Calculations with r2SCAN+D3(BJ), performed with the unnamed plane-wave code, are used to establish at which thickness of a film with (11-20) faces the mean nearest-neighbour distance of Al2InAsN2 (P3m1) comes to 1.997 Å within 0.003 Å. The settings open to calculation are restricted to 3.5, 5.2, 7 and 8.7 Å.

The search is begun at 3.5 Å, where 1.934 Å is obtained.
A value that is too low was obtained in the first run, which used the end point of the range of settings. The remaining settings all lie on one side of it, and 7 Å is taken next. It gives 1.979 Å.
The change was in the right sense but insufficient. A run further on, at 8.7 Å, follows and yields 1.995 Å.
The tolerance is thereby met, and no further runs are needed.